**Search over biaxial strain in the (001) plane for the target minimum direct gap of Zr3HfO8 (P-4m2)**

The question is which biaxial strain in the (001) plane gives Zr3HfO8 (P-4m2) a minimum direct gap of 6.26 eV, within 0.01 eV. It was answered by calculations with HSE06@PBE in GPAW. The geometries used here come from an earlier relaxation with PBE, not with the method that produced the tabulated values. Calculations are available only at the following settings: -1.5, -0.75, 0, +0.75 and +1.5 %.

At 0 %, the starting point, the result is 6.14 eV. The result lies below the target. To learn which way to move, a second run was made at -1.5 %, and it gives 6.26 eV. This is within the tolerance of the target, so the search stops here after two runs.